We seek the pressure that brings the lattice parameter b of CoNiPt2Si4 (Pm) to 3.445 Å, within 0.002 Å, using r2SCAN calculations in VASP 6.6.1. The admissible settings are 0, 1.5, 3 and 6 GPa, and no others.

Run 1 (0 GPa): 3.454 Å. The value so far is too high. Since pressure usually shortens the lattice parameters, the next setting is 1.5 GPa, on the side this indicates. It gives 3.445 Å. The target is 3.445 Å, and this result is within the tolerance. Total: two runs.